### Screening films with (100) faces that contain sulfur by work function

There are 12 films with (100) faces that contain sulfur to choose from. We want one whose work function is 4.222 eV, to within 0.070 eV. The work function is calculated for each candidate in turn, with GPAW at the PBE level.

The table below shows the mean nearest-neighbour distance for each candidate. These values come from earlier calculations.

<table>
<tr><th>candidate</th><th>crystal structure</th><th>film</th><th>mean nearest-neighbour distance (Å)</th></tr>
<tr><td>Ti4CS(100)</td><td>I-4m2</td><td>6.7 Å</td><td>2.13</td></tr>
<tr><td>CeAsS(100)</td><td>P4/nmm</td><td>5.9 Å</td><td>2.75</td></tr>
<tr><td>VS(100)</td><td>Pnma</td><td>8.8 Å</td><td>2.32</td></tr>
<tr><td>CuS2(100)</td><td>Pnnm</td><td>9.4 Å</td><td>2.15</td></tr>
<tr><td>Mn2HgS3(100)</td><td>Imm2</td><td>6.1 Å</td><td>2.39</td></tr>
<tr><td>Rb2PtS2(100)</td><td>Immm</td><td>7.4 Å</td><td>2.64</td></tr>
<tr><td>V2SO3(100)</td><td>–</td><td>9 Å, S at the surface</td><td>1.92</td></tr>
<tr><td>W2SO3(100)</td><td>–</td><td>10 Å, S at the surface</td><td>2.01</td></tr>
<tr><td>Pb2SeS(100)</td><td>Pmmn</td><td>6.5 Å</td><td>2.92</td></tr>
<tr><td>Ga3SbS4(100)</td><td>I4/mmm</td><td>11.0 Å</td><td>2.57</td></tr>
<tr><td>CuSeS(100)</td><td>Pca2_1</td><td>12.0 Å</td><td>2.28</td></tr>
<tr><td>CoSbS(100)</td><td>Pmn2_1</td><td>9.1 Å</td><td>2.27</td></tr>
</table>

We pick candidates using earlier results for films with (100) faces that contain sulfur. In that group, a larger mean nearest-neighbour distance mostly means a smaller work function.

1. We start with CuS2(100). The result is 5.176 eV.
2. The result is above the target. The next candidate should have a larger mean nearest-neighbour distance. We take Ga3SbS4(100), whose mean nearest-neighbour distance is 2.57 Å, and get 4.186 eV.

This crystal matches the target within the tolerance. The search is done.